### A search among crystals of space group R32 that contain oxygen for a wanted value of shear modulus

The question is which of 9 crystals of space group R32 that contain oxygen has a shear modulus of 86.6 GPa, within 2.0 GPa. The shear modulus was calculated for one candidate at a time, with PBE in the unnamed plane-wave code. Listed here is the volume per atom of each candidate, as obtained in earlier calculations.

| candidate | volume per atom (Å³) |
|---|---|
| Sc4Se3O3 | 17.424 |
| ScGaO3 | 11.000 |
| AlGaO3 | 9.403 |
| PbGeO3 | 13.457 |
| AlInO3 | 10.899 |
| Sc4S3O3 | 16.105 |
| YTlO3 | 15.040 |
| TaInO3 | 15.264 |
| NaLiTa2O6 | 11.575 |

For crystals of space group R32 that contain oxygen, previous results indicate that the volume per atom and the shear modulus tend to move in opposite directions: where the volume per atom is larger, the shear modulus is mostly lower. This informs the order of candidates. The calculation for Sc4S3O3, the first candidate, gives 46.8 GPa. The value is too low. Moving to a smaller volume per atom, the next candidate was NaLiTa2O6, with 11.575 Å³, and it gave 86.8 GPa. This crystal is therefore the one that was sought.